## Ti3NiCu2S8 (R-3m): determination of the biaxial strain in the (0001) plane required for a specified mean nearest-neighbour distance

We require the biaxial strain in the (0001) plane that brings the mean nearest-neighbour distance of Ti3NiCu2S8 (R-3m) to 2.297 Å (tolerance 0.002 Å). Runs were made with VASP 6.6.1 at the PBE level. The settings that can be calculated are -1.6, -0.8, 0, +0.8 and +1.6 %. Values in between cannot be run.

A first calculation at 0 % yields 2.311 Å. Because stretching a crystal usually moves its atoms apart, a value that is too high points towards -1.6 %. That setting is run next and yields 2.296 Å. The result is within tolerance of the target of 2.297 Å, and the search closes here.